# Finding the pressure that gives La2H2C (I-4m2) a target lattice parameter a

This page tracks a search for the pressure that brings the lattice parameter a of La2H2C (I-4m2) to 4.291 Å within 0.020 Å, with each run done in VASP 6.6.1 at the r2SCAN level. Because runs can only be done at 0, 2, 4, 6 and 8 GPa, the question has to be settled at one of these settings.

A first run at 8 GPa comes out at 3.830 Å. Our current value is too low. Physics points the way here: pressure usually shortens the lattice parameters. Following that, we moved to 4 GPa and obtained 4.050 Å. Drawing a straight line through the last two results puts the target near -0.4 GPa, so we run at 0 GPa, the closest setting available, and get 4.284 Å. That is close enough to the target of 4.291 Å, and no further runs are needed.

The runs discussed so far are summarised below, from first to last.

| pressure (GPa) | a (Å) |
|---|---|
| 8 | 3.830 |
| 4 | 4.050 |
| 0 | 4.284 |